## A screen of crystals of space group Pmmm for a given volume per atom

Which of 10 crystals of space group Pmmm has a volume per atom of 22.4 Å³, within 0.5 Å³? We calculate the volume per atom for one candidate at a time, with PBE in the unnamed code. For each candidate we already know the mean atomic mass:

```
candidate  mean atomic mass (u)
Al4Co3Ni                  42.93
AlO2                      19.66
SrC4                      27.13
Ge5Sn                     80.31
Cu6Au2H                   86.25
AsTe2                    110.04
Si2Ge3                    54.81
InCd3O                    93.61
As                        74.92
LaNb2O2                   71.34
```

We choose the next candidate with a rule from earlier results. For crystals of space group Pmmm, the volume per atom is mostly larger when the mean atomic mass is higher. Our first choice is Ge5Sn. The calculated volume per atom is 21.2 Å³. This lies below the target. So we move to a higher mean atomic mass. Cu6Au2H has 86.25 u and gives 12.4 Å³. The result for Cu6Au2H moved away from the target, against the rule of thumb. So the mean atomic mass is not all that counts. We continue the search. Since the value is too low, a higher mean atomic mass is needed. AsTe2, with 110.04 u, gives 30.9 Å³. A linear estimate through the two most recent results gives a mean atomic mass of about 99.11 u. Of the candidates still available, InCd3O lies nearest at 93.61 u, and its result is 22.4 Å³. The result is close enough to 22.4 Å³, and the search stops here.